Choice of biaxial strain in the (001) plane for a target band gap in BaTiO3 (P4mm)

For BaTiO3 (P4mm), the band gap is to be brought to 3.174 eV, within 0.005 eV, by choice of biaxial strain in the (001) plane. Each run is a calculation with HSE06 in PySCF. The geometries come from an earlier relaxation with PBEsol. The calculations are restricted to the settings -1, -0.5, 0, +0.5 and +1 %.

Starting at 0 % gives 3.149 eV. Too low, direction unknown. Second run at +1 %: 3.099 eV. Fitting a straight line to the last two runs gives roughly −0.50 %. The closest setting is −0.5 %, where the value is 3.176 eV. This meets the target 3.174 eV within the tolerance. The search ends, having taken three runs.